We search 9 crystals that contain aluminium for one whose maximum zone-centre phonon frequency without LO shift equals 762 cm⁻¹ within 10 cm⁻¹. Each candidate in turn gets a calculation with LAK in VASP. We know the mean nearest-neighbour distance of each candidate from earlier calculations, and the table shows these values.

| candidate | mean nearest-neighbour distance (Å) |
|---|---|
| Al2SbAs (R3m) | 2.5467 |
| Sc2AlN3 (P-3m1) | 2.1763 |
| AlN (zinc blende) | 1.8968 |
| Al2SbP (R3m) | 2.4700 |
| LaYAl2O6 (R32) | 2.0019 |
| Al3As2P (I-4m2) | 2.4377 |
| Al2SbAs (P-4m2) | 2.5669 |
| Al3Sb2As (P3m1) | 2.5961 |
| AlP (wurtzite) | 2.3785 |

Among crystals that contain aluminium, a larger mean nearest-neighbour distance mostly goes with a lower maximum zone-centre phonon frequency without LO shift, as earlier results show. The search uses this to choose its candidates.

For Al2SbAs (R3m), the first candidate, the calculated maximum zone-centre phonon frequency without LO shift is 356 cm⁻¹. Since the value is too low, we choose LaYAl2O6, with a smaller mean nearest-neighbour distance of 2.0019 Å. The calculation gives 762 cm⁻¹. This crystal is therefore the one the search looks for.